Target: a mean nearest-neighbour distance of 1.820 Å for TiSi3O8 (P2/m), within 0.001 Å. Variable: biaxial strain in the (001) plane. Method: optB88-vdW in SIESTA 5.4.2. Runs are available only at 0, +0.5, +1 and +1.5 %.

At +1.5 % the result is 1.829 Å.

Stretching a crystal usually moves its atoms apart. With the value too high, the next run uses +0.5 % and gives 1.820 Å.

This meets the target of 1.820 Å within tolerance, so no further runs are needed.